Which of the crystals that contain oxygen has the wanted elastic constant C12

Here the question is which of 11 crystals that contain oxygen gives an elastic constant C12 of 149.8 GPa. A deviation of 4.0 GPa is allowed. The elastic constant C12 is calculated candidate by candidate, using rigid-ion Morse in LAMMPS. Earlier calculations give the volume per atom of each candidate. The table lists them.

| candidate | structure | volume per atom (Å³) |
|---|---|---|
| BaZrAl2O6 | P4/mmm | 10.56 |
| ZrTiCoNiO6 | R3 | 11.15 |
| SnSiO4 | I-4m2 | 11.08 |
| Ca4ZnO5 | R-3m | 12.68 |
| CaTiO3 | cubic perovskite | 11.39 |
| Mg4SiGeO8 | P3m1 | 11.10 |
| Mg2GeO4 | I-42d | 12.36 |
| MgAl2O4 | spinel | 9.39 |
| TiNi4SiO8 | F-43m | 10.06 |
| Mg2ZrO4 | spinel | 12.24 |
| Mg3ZnO4 | P3m1 | 11.95 |

Earlier results for crystals that contain oxygen show a trend. Those with a larger volume per atom mostly have a lower elastic constant C12. This guides the choice. Mg2GeO4 is calculated first. The result is 80.8 GPa. That is too low. So the next crystal should have a smaller volume per atom. The choice is BaZrAl2O6, with a volume per atom of 10.56 Å³. It gives 232.1 GPa. A linear estimate from the last two results gives a volume per atom of about 11.54 Å³. CaTiO3 is nearest among those left. Its volume per atom is 11.39 Å³, and it gives 121.8 GPa. Draw a straight line through the last two results. It reaches the target near a volume per atom of 11.18 Å³. The closest remaining candidate is ZrTiCoNiO6, with 11.15 Å³. Its result is 126.3 GPa. Too low. The next candidate needs a smaller volume per atom. That is SnSiO4, at 11.08 Å³. Its result is 148.2 GPa. This crystal meets the target of 149.8 GPa. The search is complete.